**Thickness of a film with (010) faces as a means of setting the mean nearest-neighbour distance of NiSi (Pmmn)**

We seek the thickness of a film with (010) faces at which the mean nearest-neighbour distance of NiSi (Pmmn) equals 2.2961 Å to within 0.0006 Å. The calculations use r2SCAN as implemented in VASP. Runs are limited to 4.9, 8.1, 11.4 and 14.6 Å, and no intermediate settings are available.

A first calculation is made at 14.6 Å and gives 2.3089 Å. A value that is too high at the outermost setting leaves only one direction for the search. The next run therefore used 8.1 Å, and the value obtained was 2.2958 Å. This agrees with the target of 2.2961 Å within the tolerance, and the search ends after two runs.